# Which of the films with (100) faces has the wanted ionisation energy

I am looking for a crystal among 14 films with (100) faces whose ionisation energy is 6.520 eV, within 0.060 eV. Each candidate is calculated in turn with HSE06@PBE in GPAW 26.7.0. Before these calculations, all structures were relaxed with PBEsol.

Earlier calculations already give the band gap for every candidate. These values are collected in the following table.

| candidate | crystal structure | film | band gap (eV) |
|---|---|---|---|
| BiSbSe3(100) | Pnma | 5.8 Å | 1.4 |
| Sn2SeS(100) | Pmn2_1 | 6.2 Å | 1.1 |
| Al2GaSb3(100) | Imm2 | 8.7 Å | 1.2 |
| AlGaInAs3(100) | Imm2 | 6.2 Å | 0.7 |
| GePbSeS(100) | Pmn2_1 | 8.0 Å | 1.4 |
| GaIn2P3(100) | I-4m2 | 8.1 Å | 1.9 |
| Al2InAs2P(100) | I-4m2 | 4.1 Å | 2.2 |
| Na2LiH3S3(100) | – | 11 Å, Li at the surface | 4.2 |
| Al2B3N5(100) | C2 | 9.4 Å | 4.9 |
| Al2BSbAs2(100) | Imm2 | 7.8 Å | 1.4 |
| AlGa4As5(100) | Imm2 | 4.0 Å | 2.3 |
| CsRbO2(100) | Imm2 | 10.5 Å | 2.4 |
| Ga2O3(100) | C2/m | 11.9 Å | 4.0 |
| Zn5Te4Se(100) | I-4 | 18.9 Å | 2.0 |

For films with (100) faces, earlier results suggest that a larger band gap mostly goes with a higher ionisation energy, and the choice of candidates follows this.

Starting with BiSbSe3(100), the ionisation energy is 5.588 eV. The result is below the target. I turn to a crystal with a larger band gap, CsRbO2(100) (2.4 eV), which gives 3.296 eV. The result for CsRbO2(100) goes against the guide, so band gap cannot be the only factor. The search continues from here. Since the value is too low, a larger band gap is needed. Al2B3N5(100) has 4.9 eV and gives 6.517 eV. That matches the target of 6.520 eV, and the search stops after three runs.